Which of 16 crystals that contain boron has a band gap of 5.6 eV, within 0.2 eV? Candidates are calculated one after another with PBEsol in the unnamed plane-wave code.

For each candidate, the shortest interatomic distance from previous calculations is shown in the table below.

\begin{tabular}{lr}
\hline
candidate & shortest distance (Å) \\
\hline
BAs (rock salt) & 2.284 \\
AlB2 (P6/mmm) & 1.731 \\
AlBO3 (R-3c) & 1.382 \\
YNi2B2C (I4/mmm) & 1.492 \\
B4C (Cm) & 1.432 \\
CsBH4 (F-43m) & 1.235 \\
BAs (P6\_422) & 2.112 \\
SrB6 (Pm-3m) & 1.692 \\
B2O3 (Cmc2\_1) & 1.381 \\
Mn2B (I4/mcm) & 2.031 \\
B6P (R-3m) & 1.733 \\
Al3BC (P6\_3/mmc) & 2.004 \\
BAs (P4\_2/mnm) & 2.045 \\
MgB2 (P6/mmm) & 1.768 \\
B4C (R-3m) & 1.331 \\
MgB2 (I4/mmm) & 1.964 \\
\hline
\end{tabular}

Earlier results for crystals that contain boron show that those with a larger shortest interatomic distance mostly have a smaller band gap. This is used to guide the choice of candidates.

The first candidate is MgB2 (P6/mmm), with a band gap of 0.0 eV. This is too low, so a crystal with a smaller shortest interatomic distance is taken next: CsBH4, with 1.235 Å. It gives 5.5 eV. This crystal is therefore the one that was sought, and the search ends.